The aim is to find the share of N replaced by P that brings the volume per atom of GaAl3N4 (P6_3mc) to 10.72 Å³ with a tolerance of 0.50 Å³. Calculations are carried out at the PET-MAD-S 1.6+D3(BJ) level in UPET 0.3.1. Runs are available exclusively at 0, 25, 50, 87.5 and 100 %, and no intermediate settings were examined.

The first calculation, at 100 %, gives 20.23 Å³. With the extreme setting yielding an excessive value in the first run, the remaining candidates all lie on a single side. The subsequent calculation at 50 % returns 14.75 Å³.

A straight line through the last two runs reaches the target at approximately 13 %. The nearest available setting, 25 %, gives 12.59 Å³. The last two runs, joined by a straight line, indicate a setting of about 3 %. The nearest available choice is 0 %, returning 10.56 Å³. The result agrees with 10.72 Å³ to within the tolerance, so the search ends here, after four runs in total.